### Screening crystals that contain manganese by maximum atomic spin moment

One at a time, candidates from 13 crystals that contain manganese are calculated with WC in SIESTA until one shows a maximum atomic spin moment of 3.845 μB, within 0.070 μB.

From earlier calculations, the mean nearest-neighbour distances of the candidates are as follows.

```
candidate   structure  mean nearest-neighbour distance (Å)
SrMn4O8          R-3m                               1.9617
Mn3Zn4Ni         Cmmm                               2.5684
MnFeCo3Pd3       R-3m                               2.6140
Sr2MnCoO5      P4/mmm                               2.0393
MnInNi2       Heusler                               2.5852
MnCu2SnS4       I-42m                               2.3214
Ba2MnCoO5      P4/mmm                               2.0933
Mn3Hg2O8         C2/m                               1.9342
MnAsS            Pnma                               2.3760
BaSrMnCoO5       Pmmm                               2.0693
BaMnSb2        I4/mmm                               3.0150
MnFeCoNi         Pmmm                               2.4531
MnAu        CsCl type                               2.7513
```

The choice of candidates rests on earlier results for crystals that contain manganese: in these, a larger mean nearest-neighbour distance usually comes with a larger maximum atomic spin moment. The search starts with Mn3Zn4Ni, which gives 3.090 μB. The result is too low. The next candidate therefore has a larger mean nearest-neighbour distance: BaMnSb2, at 3.0150 Å, which gives 3.823 μB. This crystal is therefore the one sought, and the search ends.